The search varies the pressure until the lattice parameter a of CoRh (R-3m) matches 2.598 Å within 0.001 Å, using PBEsol in VASP. Only the settings 0, 1.5, 3 and 4.5 GPa are available for this search.

A first run at 0 GPa returns 2.604 Å. So far the result is too high, and pressure usually shortens the lattice parameters. The next run therefore uses 1.5 GPa and yields 2.598 Å. With this result inside the tolerance, the search concludes after two runs.